The task here is to find the biaxial strain in the (001) plane at which the strain normal to the plane of WSiC2 (I-42d) comes to −1.60 %, within 0.30 %. We answer it by calculation with MACE-MPA-0 in MACE 0.3.16. For this question the available settings are -2, -1, +1 and +2 %, and the answer must be drawn from among them.

The first run, at −1 %, gives 1.57 %.

It helps here to recall that a crystal that is stretched in a plane usually gets thinner across it. The value obtained so far is too high, so the next run uses +1 %, on the side this indicates, and yields −1.56 %.

With this result inside the tolerance, the search is complete. It took two runs.